This run series determines the pressure at which the lattice parameter c of SrZr3O6 (R32) reaches 12.2444 Å, within 0.0300 Å. Each run is a PBEsol calculation in Quantum ESPRESSO. Runs are possible only at the following settings: 0, 5, 10 and 15 GPa.

At 0 GPa, the first run gives 12.8540 Å.
The value so far is too high. Since pressure usually shortens the lattice parameters, the next setting is taken from the side this points to. That setting is 10 GPa. It gives 12.4182 Å.
The linear estimate through the two latest points is 14.0 GPa. Rounded to an available setting, this is 15 GPa. The calculation there gives 12.2383 Å.
The result matches the target of 12.2444 Å within the tolerance. No further runs are needed.